Which biaxial strain in the (0001) plane gives the minimum direct gap we want for GaInSbP (P3m1)

For GaInSbP (P3m1) we search for the biaxial strain in the (0001) plane that gives a minimum direct gap of 0.58 eV within 0.01 eV. Each run is an HSE06 calculation in VASP. The crystal structures were relaxed beforehand with PBEsol, not with the method used for these values. Only -0.5, 0, +0.5 and +1 % are available as settings for a run.

The first run, at -0.5 %, gives 0.70 eV. The first run sat at one end of the available range and came out too high, so only settings on one side remain. The next run uses +0.5 % and gives 0.63 eV. A linear estimate from the last two runs points to about +1.21 %. We run at the closest available setting, +1 %, and get 0.58 eV. That meets the target of 0.58 eV within the tolerance, so no further runs are needed.